To establish the biaxial strain in the (110) plane that gives HfSiO4 (I4_1/amd) a volume per atom of 10.861 Å³ (tolerance 0.020 Å³), a series of PBEsol calculations was performed with the unnamed plane-wave code. Runs are available at -2, -1, 0, +1 and +2 % and at no other settings.

The search started at 0 %, where the value obtained was 10.770 Å³.

The next setting, +2 %, was selected on physical grounds: the value so far was too low, and stretching a crystal usually gives it more volume. This run gave 10.944 Å³.

A straight line through the last two points reaches the target at about +1.0 %. The nearest available setting is +1 %, which gave 10.858 Å³.

The result is within the tolerance, and no further runs were needed. In total the search took three runs.

The table below lists all runs described above in the order in which they were carried out.

<table>
<tr><th>strain (%)</th><th>volume per atom (Å³)</th></tr>
<tr><td>0</td><td>10.770</td></tr>
<tr><td>2</td><td>10.944</td></tr>
<tr><td>1</td><td>10.858</td></tr>
</table>